## Progress report: searching crystals of two elements for a given shear modulus

Among 10 crystals of two elements, I am looking for one with a shear modulus of 30.09 GPa, within 3.00 GPa. I calculate the shear modulus one candidate at a time with AM05 in VASP. Before choosing, I collected the volume per atom of each candidate from earlier calculations, as shown in the following table.

<table>
<tr><th>candidate</th><th>structure</th><th>volume per atom (Å³)</th></tr>
<tr><td>Mg3Sc</td><td>Cu3Au type</td><td>22.60</td></tr>
<tr><td>SnTe</td><td>rock salt</td><td>31.25</td></tr>
<tr><td>MgS</td><td>wurtzite</td><td>22.72</td></tr>
<tr><td>HgSe</td><td>zinc blende</td><td>29.34</td></tr>
<tr><td>ZrRu</td><td>CsCl type</td><td>16.83</td></tr>
<tr><td>PtSn2</td><td>fluorite</td><td>22.32</td></tr>
<tr><td>NiPt3</td><td>Cu3Au type</td><td>13.88</td></tr>
<tr><td>NaPt2</td><td>cubic Laves</td><td>17.38</td></tr>
<tr><td>AlN</td><td>wurtzite</td><td>10.45</td></tr>
<tr><td>LaS</td><td>rock salt</td><td>24.48</td></tr>
</table>

Earlier results for crystals of two elements show that those with a larger volume per atom mostly have a lower shear modulus, and I used this to guide my choice.

1. Starting with AlN, I get 119.67 GPa for the shear modulus.
2. The value is above the target. I therefore chose MgS, with its larger volume per atom of 22.72 Å³, and got 18.65 GPa.
3. From a linear estimate over the last two runs, the volume per atom should be about 21.33 Å³. The closest remaining candidate is PtSn2 at 22.32 Å³, which gives 29.51 GPa.

This crystal is the one that matches the target of 30.09 GPa, so the search is complete.